This section determines the strain along [100] under uniaxial stress at which the uniaxial stress of CoNiPt2Ge4 (Pm) equals −1.1 GPa to within 0.2 GPa, using PBEsol calculations in VASP 6.6.1. Runs can be performed at -1.6, -0.8, +0.8 and +1.6 % and at no other settings.

A first calculation at +1.6 % gives 2.0 GPa. The current value is too high. It is known that more stretching needs more tensile stress. The search therefore moves to −0.8 %, which yields −1.2 GPa. The result is within the tolerance, so the search is complete after two runs. From interpolation between the calculated points, a value of exactly −1.1 GPa corresponds to about −0.725 %.